This search examines 10 crystals that contain bismuth for an effective electron mass of 0.156 mₑ, with a tolerance of 0.010 mₑ. Each candidate is calculated individually with PBE+D3(BJ), using GPAW.

The band gap of each candidate is known from earlier calculations and is listed below.

```
candidate,band gap (eV)
CuBiSCl2 (Cmcm),0.67
LiBiI4 (C2/m),1.96
BiAsTeSe2 (R3m),0.41
AuBiBr4 (Cmmm),0.52
BaLiBi (P-62m),0.50
BiS2 (C2/m),0.99
Bi4BrCl3O4 (Amm2),2.45
Bi4TeSe2S3 (P2/m),0.42
BiSbI6 (R3),2.13
LiBiBr4 (C2/m),2.39
```

Among crystals that contain bismuth, a larger band gap has in earlier results mostly gone with a larger effective electron mass, and the selection is guided accordingly. The search begins with LiBiBr4, which gives 0.558 mₑ. As the result exceeds the target, the next candidate should have a smaller band gap. BiAsTeSe2, at 0.41 eV, is chosen and yields 0.118 mₑ. Drawing a straight line through the two most recent results, one expects the target at a band gap of roughly 0.58 eV. Among those left, AuBiBr4 (0.52 eV) is nearest, and its result is 0.320 mₑ. Since the result is too high, the search moves to a smaller band gap. The candidate Bi4TeSe2S3, whose band gap is 0.42 eV, gives 0.161 mₑ. This result matches the target within the tolerance, so the crystal is the one being looked for. The search required four runs.